# Finding the biaxial strain in the (001) plane that gives SrTiO3 (cubic perovskite) the wanted minimum direct gap

At which biaxial strain in the (001) plane does the minimum direct gap of SrTiO3 (cubic perovskite) reach 3.571 eV, within 0.006 eV? We answer this with calculations using G0W0@PBE in ABINIT. Before these calculations, the crystal structures had been relaxed with a different method, PBEsol. The available settings are -0.75, 0, +0.75 and +1.5 %, and runs can only be done at these values.

At 0 %, the first calculation gives 3.674 eV. Since the value is too high and we do not yet know which way to go, we add a run at −0.75 %, which gives 3.687 eV. Moving in this direction made things worse, so next we try +0.75 %, on the other side, and get 3.626 eV. If we draw a straight line through the last two results, it hits the target at about +2.10 %. We run the nearest available setting, +1.5 %, and get 3.574 eV. This result is within the tolerance, and we are done after four runs.